Calculations with GPAW 26.7.0 at the LDA level are employed to determine the biaxial strain in the (100) plane at which the strain normal to the plane of SiSnC2 (P-4m2) equals -0.20 % within 0.04 %. Only the settings -1, -0.5, +0.5 and +1 % are accessible to the calculations, which restricts the comparison to these points.

At +1 %, the initial calculation yields -0.40 %. The result so far was too low, and since a crystal that is stretched in a plane usually gets thinner across it, the next run used +0.5 %, which gave -0.21 %. This lies within the tolerance, and the search ended there.